Goal: a linear thermal expansion coefficient at 300 K of 42 ×10⁻⁶/K, within 1 ×10⁻⁶/K. Candidates: 10 crystals of space group Pm-3m. Method: PBEsol in VASP, one candidate per run.

We already know the Debye temperature of every candidate from earlier calculations. Here they are.

| candidate | elastic Debye temperature (K) |
|---|---|
| CaCd3O4 | 409 |
| Rb3KI4 | 114 |
| La3PbTe4 | 183 |
| K3IO | 235 |
| Ba3PbF8 | 264 |
| Li8Te3S | 314 |
| Sr3CaS4 | 359 |
| SrCa3O4 | 586 |
| Sc4AsP3 | 505 |
| Ti3GaN4 | 761 |

Among crystals of space group Pm-3m, earlier results link Debye temperature and linear thermal expansion coefficient at 300 K: those with a higher Debye temperature mostly have a smaller linear thermal expansion coefficient at 300 K. This helps us pick. The first candidate is K3IO. Its linear thermal expansion coefficient at 300 K comes out at 31 ×10⁻⁶/K. The result is below the target. Next: a crystal with a lower Debye temperature, namely Rb3KI4 (114 K). Result: 42 ×10⁻⁶/K. So this is the crystal we were looking for.